## Setting the minimum direct gap of ZnTe (wurtzite) through the biaxial strain in the (11-20) plane

For ZnTe (wurtzite), a minimum direct gap of 1.690 eV is wanted, within 0.020 eV. The biaxial strain in the (11-20) plane that gives it is found from r2SCAN calculations in the unnamed code. Runs are possible only at 0, +1, +2 and +3 %.

A first run at +2 % gives 1.542 eV. Too low a value is obtained. One run does not show the direction. A second run is therefore made at +3 %, with 1.396 eV.

By a linear estimate, about +1.0 % is needed. This is rounded to +1 %. There, 1.687 eV is obtained. The tolerance is met, so no further runs are needed.